## Finding the biaxial strain in the (100) plane that gives MgCuP (Pnma) a wanted minimum optical phonon frequency

The task is to find the biaxial strain in the (100) plane at which the minimum optical phonon frequency of MgCuP (Pnma) reaches 60 cm⁻¹, within 1 cm⁻¹. We answer it with PBEsol calculations in VASP. Calculations are available only at -1, 0, +1 and +2 %, so the answer has to be chosen from among these settings.

The first run, at 0 %, gives 74 cm⁻¹.

The value is above the target, but one run alone does not show the direction, so we try +2 % next and obtain 60 cm⁻¹.

This is within the tolerance, so the search ends here after two runs.